Which of 14 crystals of space group P4/mmm has a formation energy of -2.092 eV/atom, within 0.100 eV/atom? The formation energy is calculated with PBEsol in VASP 6.6.1, one candidate at a time.

For every candidate, the mean atomic mass is known in advance:

```
candidate,mean atomic mass (u)
K2CaZnF6,29.8
K2TaNbO6,44.8
ZrHfMo2N4,64.7
Ti2RuMo,73.2
HfNbSn2O6,60.5
ZnCoPb2S4,83.4
Ba2Ca2MgPd3O8,51.6
Li4BrCl3,26.8
SbSe3,89.7
In2Ir,140.6
Cs2CuAsF6,51.8
Hf3SnPb2O9,80.8
Mn6ZnAlC2,44.6
CuIr,127.9
```

In earlier results for crystals of space group P4/mmm, crystals with a higher mean atomic mass mostly show a higher formation energy, and the candidates are chosen accordingly. K2CaZnF6 is the first candidate. Its formation energy is -2.991 eV/atom. Too low. Next comes Cs2CuAsF6, whose mean atomic mass is higher at 51.8 u, and it gives -2.117 eV/atom. The search is complete, since this crystal's result is within the tolerance.